# Finding a crystal of a chosen surface energy among films with (10-10) faces

A search is made among 15 films with (10-10) faces for a surface energy of 1.12 J/m², within 0.08 J/m². One candidate at a time is calculated, with PBEsol in Quantum ESPRESSO.

Earlier calculations give the following values of mean nearest-neighbour distance for the candidates.

| candidate | crystal structure | film | mean nearest-neighbour distance (Å) |
|---|---|---|---|
| TaW2N3(10-10) | P-62m | 8.6 Å | 2.1134 |
| GaN(10-10) | wurtzite | 5.5 Å | 1.8445 |
| CsC8(10-10) | P6/mmm | 4.3 Å | 1.4874 |
| Pd(10-10) | P6_3/mmc | 9.5 Å | 2.6910 |
| MgZnCdTe3(10-10) | P6_3mc | 7.7 Å | 2.6773 |
| Pb3Te2Se(10-10) | P-3m1 | 11.6 Å | 2.9993 |
| MgGaAu2(10-10) | P6_3/mmc | 3.8 Å | 2.6603 |
| Zn2SeS(10-10) | P6_3mc | 10.1 Å | 2.2994 |
| Cd3TeSe2(10-10) | P6_3mc | 11.4 Å | 2.6358 |
| InAs(10-10) | wurtzite | 11.2 Å | 2.6063 |
| NiPd(10-10) | R-3m | 5.4 Å | 2.4784 |
| InCuO2(10-10) | R-3m | 5.7 Å | 1.8584 |
| TiSe(10-10) | NiAs type | 11.6 Å | 2.5109 |
| Y2In(10-10) | P6_3/mmc | 18.5 Å | 3.1183 |
| NbN(10-10) | NiAs type | 5.1 Å | 2.1170 |

Earlier results for films with (10-10) faces show that those with a larger mean nearest-neighbour distance mostly have a lower surface energy. This was used to guide the choice. CsC8(10-10) is calculated first. Its surface energy comes out as 2.13 J/m². Above target, so the next candidate has a larger mean nearest-neighbour distance: TaW2N3(10-10) at 2.1134 Å, giving 2.23 J/m². Contrary to the rule of thumb, the value for TaW2N3(10-10) lies further from the target. Evidently more than the mean nearest-neighbour distance matters. The search proceeds. To bring the result down, Pd(10-10) is calculated next, with a larger mean nearest-neighbour distance of 2.6910 Å. It gives 1.79 J/m². The result is too high, so a crystal with a larger mean nearest-neighbour distance is taken next: Y2In(10-10), with 3.1183 Å. It gives 1.20 J/m². This crystal is the one sought, and the search ends.